# The electron affinity of films with (001) faces: selection of a crystal with the wanted value

The search covers 13 films with (001) faces, with a target electron affinity of 2.049 eV and a tolerance of 0.100 eV. Calculations are made with optB88-vdW in CP2K, one candidate at a time. Prior to these calculations, the structures had been relaxed with PBEsol.

Earlier calculations give the following values of band gap for the candidates.

| candidate | crystal structure | film | band gap (eV) |
|---|---|---|---|
| CsAgCl2(001) | – | 14 Å, Ag at the surface | 2.11 |
| CsTlCl2(001) | – | 14 Å, Tl at the surface | 3.41 |
| ScInO3(001) | C2/m | 19.7 Å | 2.77 |
| TaAlO4(001) | – | 10 Å, O at the surface | 3.08 |
| Bi2O3(001) | P-42_1c | 8.3 Å | 1.89 |
| TaAlSeO3(001) | – | 10 Å, Se at the surface | 1.23 |
| Ba2Cl3F(001) | – | 9 Å, F at the surface | 4.70 |
| CsCl(001) | – | 14 Å, Cs at the surface | 4.63 |
| CsRbCl2(001) | – | 14 Å, Rb at the surface | 4.53 |
| Al2Si2O7(001) | C2/c | 4.4 Å | 3.84 |
| Li2CO3(001) | C2/c | 8.4 Å | 5.16 |
| NbGaO4(001) | C2/m | 6.3 Å | 3.75 |
| BaCl2(001) | – | 9 Å, Cl at the surface | 5.16 |

In choosing among the candidates, use is made of the observation that, for films with (001) faces, a larger band gap mostly goes with a smaller electron affinity. First, Bi2O3(001) is calculated. Its electron affinity is 4.764 eV. This is too high, so a crystal with a larger band gap is taken next: CsRbCl2(001), with 4.53 eV. It gives 1.623 eV. From a straight line through the two latest results, a band gap of about 4.17 eV is expected. Of the remaining crystals, Al2Si2O7(001) (3.84 eV) is nearest, giving 2.691 eV. The search was ended without a match. From the results obtained and the rule applied in the search, the wanted crystal is expected to have a band gap between 3.84 eV and 4.53 eV, but none of the untried candidates falls in this range. The closest value was found for CsRbCl2(001), at 1.623 eV.